Calculations with SevenNet-l3i5 in SevenNet 0.13.0, performed for one candidate at a time, were used to find which of 11 crystals that contain phosphorus has a maximum zone-centre phonon frequency without LO shift of 413 cm⁻¹, within 30 cm⁻¹. Earlier calculations provide the volume per atom for every candidate, as given below.

<table>
<tr><th>candidate</th><th>volume per atom (Å³)</th></tr>
<tr><td>ThNi2P2 (P4/nmm)</td><td>15.187</td></tr>
<tr><td>YInP2 (P4/mmm)</td><td>22.170</td></tr>
<tr><td>B3AsPN (P3m1)</td><td>10.556</td></tr>
<tr><td>TaNbPC (P-6m2)</td><td>16.864</td></tr>
<tr><td>Sc2TlAs2P (P-6m2)</td><td>26.858</td></tr>
<tr><td>In3SbAsP (P3m1)</td><td>30.865</td></tr>
<tr><td>Li6AsPO8 (P23)</td><td>10.346</td></tr>
<tr><td>Ti6P5C (P2/m)</td><td>14.553</td></tr>
<tr><td>MnNiP2 (P-3m1)</td><td>12.533</td></tr>
<tr><td>Al2AsP (R-3m)</td><td>17.263</td></tr>
<tr><td>ReMoP2 (P-3m1)</td><td>14.439</td></tr>
</table>

In earlier results for crystals that contain phosphorus, those with a larger volume per atom were mostly found to have a lower maximum zone-centre phonon frequency without LO shift, and the candidates were selected accordingly.

Starting with ThNi2P2, we obtain a maximum zone-centre phonon frequency without LO shift of 338 cm⁻¹. The result falls short of the target. Moving to a smaller volume per atom, we calculated ReMoP2 (14.439 Å³) and obtained 432 cm⁻¹. Since its value matches the target of 413 cm⁻¹ within the tolerance, this crystal is the one that was looked for.